At which strain along the line at right angles to a shortest lattice vector under uniaxial stress does W2TeSe3 (single layer) attain a mean nearest-neighbour distance of 2.5570 Å, within a tolerance of 0.0002 Å? Calculations with PBEsol in GPAW 26.7.0 are used to answer this. Calculations are available only at the following settings: -3, -1.5, 0, +1.5 and +3 %.

At 0 %, the starting point, the calculation returns 2.5531 Å. The present value is too low. As stretching a crystal usually moves its atoms apart, the appropriate next setting is +1.5 %. The calculation at this setting gives 2.5566 Å. Since the previous step moved toward the target without reaching it, the setting is advanced to +3 %, where the result is 2.5571 Å. This result is within the tolerance, and the search ends after three runs. From the runs on either side, the setting that gives exactly 2.5570 Å is estimated by interpolation to be about +2.70 %.